The search covers 15 crystals that contain ruthenium. The goal is a density of states near the Fermi level of 0.416 states/eV per atom, within 0.030 states/eV per atom. One by one, candidates get an LDA calculation in Quantum ESPRESSO. A separate method, r2SCAN, was used earlier to relax the crystal structures.

The mean atomic mass of every candidate is already known. The table lists it.

| candidate | structure | mean atomic mass (u) |
|---|---|---|
| RuB2 | Pmmn | 41 |
| Ru3MoSi2 | P4/mmm | 76 |
| NbAlRhRu | P4mm | 81 |
| TiRu2Si | Heusler | 70 |
| Al2CoRu | P4/mmm | 53 |
| Sr2NbRuO6 | P4/mmm | 47 |
| Ti2RuMo2 | I4/mmm | 78 |
| TiIrRuW | P4mm | 131 |
| TaAl3Ru2 | P4mm | 77 |
| RuMo2Si6 | P-3m1 | 51 |
| Ta3NbRu4 | I4/mmm | 130 |
| Sr2ZrRuO6 | I4/m | 46 |
| TiRu2CN2 | I4/mmm | 48 |
| TiAgRuW | P4mm | 110 |
| RuWO4 | Cmmm | 58 |

Earlier results for crystals that contain ruthenium show a pattern. Those with a higher mean atomic mass mostly have a higher density of states near the Fermi level. This guides the choice of the next candidate.

TiIrRuW comes first. It gives 0.981 states/eV per atom.

That is too high. So the next crystal should have a lower mean atomic mass. We pick TiRu2Si, with 70 u. It gives 0.036 states/eV per atom.

To bring the value up, we need a higher mean atomic mass. TiAgRuW has 110 u and gives 0.583 states/eV per atom.

Too high. NbAlRhRu has a lower mean atomic mass, namely 81 u, so it comes next. It gives 0.657 states/eV per atom.

The rule of thumb fails for NbAlRhRu. Its result lies further off. Clearly the mean atomic mass is not the only factor, so the search goes on. To bring the value down, we need a lower mean atomic mass. Ru3MoSi2 has 76 u and gives 0.409 states/eV per atom.

This crystal is the one that was sought, and the search stops.